The strain along [11-20] under uniaxial stress at which Zr (hcp) reaches a given volume per atom

The question here is what strain along [11-20] under uniaxial stress brings the volume per atom of Zr (hcp) to 23.38 Å³, within 0.02 Å³. Runs with MEAM in LAMMPS are used to find it. The settings covered by the runs are -1.2, 0, +1.2 and +2.4 %. No other settings can be checked with this data.

The first setting tried is 0 %, and the result is 23.17 Å³. The value so far is too low. Since stretching a crystal usually gives it more volume, the next run uses +2.4 %, which gives 23.37 Å³. At +2.4 %, the value of 23.37 Å³ is close enough to 23.38 Å³, and the search stops there after two runs.